Selecting a crystal by longitudinal speed of sound from a set of crystals of space group P6_3/mmc

In this exercise we search among 14 crystals of space group P6_3/mmc for one whose longitudinal speed of sound is 8.8 km/s within 0.1 km/s. Each candidate is calculated in turn with MACE-MPA-0 in MACE 0.3.16.

The table below lists, for each candidate, the volume per atom obtained in earlier calculations.

```
candidate,volume per atom (Å³)
LiTaO2,9.9
Ta4Al3C6,11.2
Li2MgPb,22.7
GaInO3,12.0
LaMoGe3,20.1
VBeN2,7.6
Ta2Al3C4,11.3
W2GeC,13.0
Nb2SbC,16.1
MgHfSi,17.5
In2CuSn3,26.3
BaLiPdH3,14.8
Zr2InB,19.3
LiCuSn,17.2
```

For crystals of space group P6_3/mmc, earlier results indicate that volume per atom and longitudinal speed of sound mostly run against each other. A larger volume per atom tends to mean a smaller value of longitudinal speed of sound, and we let this steer the search.

For LiCuSn, our first candidate, the result is 3.7 km/s. The value lies below the target, so the next candidate should have a smaller volume per atom. We take VBeN2, with 7.6 Å³, and obtain 8.8 km/s. This is the crystal we were looking for, and it took two runs to find it.